Among films with (0001) faces, a crystal with the wanted electron affinity

We want to find which of 10 films with (0001) faces has an electron affinity of 4.061 eV, within 0.080 eV. We calculate the electron affinity for one candidate at a time with PBE+D3(BJ) in CP2K 2026.2. For the geometry, we rely on a prior relaxation with PBEsol. Each candidate's band gap is known from earlier calculations. The values are as follows.

```json
[
  {"candidate": "GaInO3(0001)", "crystal structure": "R-3", "film": "14.1 Å", "band gap (eV)": 1.8},
  {"candidate": "Ga3NO3(0001)", "crystal structure": "P6_3/m", "film": "7.8 Å", "band gap (eV)": 0.8},
  {"candidate": "Al2O3(0001)", "crystal structure": "R-3c", "film": "6.5 Å", "band gap (eV)": 5.1},
  {"candidate": "GeSn(0001)", "crystal structure": "R-3m", "film": "7.1 Å, H-capped", "band gap (eV)": 0.2},
  {"candidate": "Si3N4(0001)", "crystal structure": "P6_3/m", "film": "7.3 Å", "band gap (eV)": 1.9},
  {"candidate": "AlInTe3(0001)", "crystal structure": "R-3", "film": "6.5 Å", "band gap (eV)": 0.4},
  {"candidate": "SiO2(0001)", "crystal structure": "P3_221", "film": "9.1 Å", "band gap (eV)": 3.7},
  {"candidate": "Lu2O3(0001)", "crystal structure": "P-3m1", "film": "17.2 Å", "band gap (eV)": 3.8},
  {"candidate": "In2S3(0001)", "crystal structure": "R-3c", "film": "8.8 Å", "band gap (eV)": 1.8},
  {"candidate": "Ga2O3(0001)", "crystal structure": "R-3c", "film": "6.7 Å", "band gap (eV)": 3.1}
]
```

Earlier results show a trend for films with (0001) faces. When their band gap is larger, their electron affinity is mostly smaller, so I let this guide the choice. The first candidate is GaInO3(0001), and its electron affinity is 4.475 eV. Since the last value is too high, the next candidate is Si3N4(0001), with a larger band gap of 1.9 eV. We obtain 4.029 eV. The result falls within the tolerance, so this is the crystal the search is after.